Our task is to find a crystal. It should have a Young's modulus of 212.03 GPa, within 9.00 GPa. The candidates are 11 crystals that contain aluminium, and we calculate them one by one with SevenNet-l3i5 in SevenNet.

For each candidate, the formation energy has been calculated before. These values are collected below.

```
candidate       structure  formation energy (eV/atom)
Ti4AlN5              R-3m                     −1.6510
Hf8AlGa3             P422                     −0.3821
Ti3V3Al2C4           P3m1                     −0.6896
YSc4AlN6             C2/m                     −1.6866
Al6AsP5              P31m                     −0.6146
GaAlN2               P3m1                     −0.9784
Al2GaInN4            P3m1                     −0.7539
ScAl2InO6           P-3m1                     −2.7680
Al2GaCd3Bi3Te3         Cm                     −0.2049
Ti4TaAlGa4           C2/m                     −0.4306
Al3GaO6                R3                     −2.7129
```

Here is a useful pattern from earlier results. Among crystals that contain aluminium, the Young's modulus is mostly lower when the formation energy is higher. This guides the search.

The search starts at Ti4AlN5. There the Young's modulus is 366.45 GPa. The target is lower than this. We move to a crystal with a higher formation energy. That is Hf8AlGa3, at −0.3821 eV/atom. The result is 104.89 GPa. A linear estimate from the last two results places the target near a formation energy of −0.9019 eV/atom. The closest remaining candidate is GaAlN2, at −0.9784 eV/atom, giving 260.48 GPa. By a straight line through the last two points, the target lies near −0.7927 eV/atom in formation energy. Al2GaInN4 (−0.7539 eV/atom) is nearest and gives 211.20 GPa. The target is reached with Al2GaInN4. Its calculated value is 211.20 GPa. We used four runs in total.